The minimum direct gap of InBr (Cmcm) is to be brought to 1.41 eV, within 0.03 eV. The required pressure is found by runs with HSE06@PBE, done in GPAW. Before these calculations, the structures had been relaxed with r2SCAN. Calculations can be carried out at 0, 1.5, 3 and 4.5 GPa, and at no other settings.

The first run is made at 0 GPa. It gives 1.91 eV. Too high a value was returned by the first run. That run had been made at an extreme setting. For this reason the remaining candidates all lie on one side, and 1.5 GPa is taken next. The result is 1.62 eV. By a linear estimate, about 2.6 GPa is needed. This is rounded to 3 GPa. There, 1.40 eV is obtained. This lies within the tolerance of the target. The search is finished after three runs.